Runs with PBEsol in Quantum ESPRESSO determine at which biaxial strain in the (001) plane the mean nearest-neighbour distance of LaAlO3 (cubic perovskite) comes to 2.0412 Å, within 0.0005 Å. Runs are possible only at the following settings: -0.5, 0, +0.5 and +1 %.

At 0 % the result is 2.0396 Å. The value so far is too low. Since stretching a crystal usually moves its atoms apart, the next run uses +1 %, which gives 2.0428 Å. The last two runs, joined by a straight line, put the target at about +0.50 %. The run at +0.5 %, nearest available, gives 2.0412 Å. The result is within the tolerance, and the search stops.